Aim: a crystal among 11 crystals that contain gallium with a band gap of 2.96 eV, within 0.10 eV. Method: GLLB-SC in GPAW 26.7.0, one candidate at a time. All structures used here had first been relaxed with r2SCAN.

Known beforehand is the mean atomic mass of each candidate, as listed here:

| candidate | mean atomic mass (u) |
|---|---|
| AlGaB4N6 (Pm) | 19 |
| Ga3InN4 (I-42m) | 48 |
| AlGa2N3 (P3m1) | 35 |
| SrGaSnH (P3m1) | 69 |
| AlGaInN3 (P2_1) | 42 |
| Ga7BAs8 (Pm) | 69 |
| GaBAs2 (R3m) | 58 |
| Ga3InAs4 (I-42m) | 78 |
| GaIn3P4 (Cm) | 67 |
| Al2GaInP4 (Pm) | 45 |
| AlGa2In2As5 (Cm) | 77 |

For crystals that contain gallium, earlier results show the mean atomic mass and the band gap mostly moving in opposite directions: a higher mean atomic mass, a smaller band gap. I choose the candidates with this in mind. I begin with GaIn3P4 and obtain a band gap of 1.36 eV. Since the result falls short of the target, I choose Al2GaInP4, with a lower mean atomic mass of 45 u. It yields 2.54 eV. I estimate with a straight line through the last two results that the target lies at a mean atomic mass of about 37 u. The nearest remaining candidate, AlGa2N3 (35 u), gives 3.81 eV. A straight line through the last two results puts the target at a mean atomic mass of about 42 u. Among the remaining candidates, AlGaInN3 comes nearest (42 u). It gives 2.99 eV. This is the crystal sought. The search is complete.